Here the question is which of 13 crystals of two elements reaches a density of 11.760 g/cm³ within 0.300 g/cm³, answered by calculating one candidate at a time with PBEsol in GPAW 26.7.0. The mean atomic mass is already known for every candidate and is listed below.

\begin{tabular}{lrr}
\hline
candidate & structure & mean atomic mass (u) \\
\hline
Au3Se2 & P4mm & 150 \\
Sr2Si & Pnma & 68 \\
LaY2 & P-6m2 & 106 \\
Nb2C & P-31m & 66 \\
Ga3Ag & P6\_3/mmc & 79 \\
TiO2 & P6\_3/mmc & 27 \\
Si2Sn & antifluorite & 58 \\
NiBi2 & P31m & 159 \\
HfW2 & cubic Laves & 182 \\
TiH2 & rutile & 17 \\
SnTe & R3m & 123 \\
Al3Fe5 & Cmmm & 45 \\
Ru2Si3 & Pbcn & 57 \\
\hline
\end{tabular}

Since, for crystals of two elements, a higher mean atomic mass has mostly been found together with a higher density, this trend served as a guide for the choice.

To begin, Si2Sn is taken, giving a density of 4.292 g/cm³. Since the value is below the target, the next choice is Au3Se2, whose mean atomic mass is higher at 150 u. The result is 11.874 g/cm³. This crystal is therefore the one sought, and the search ends here.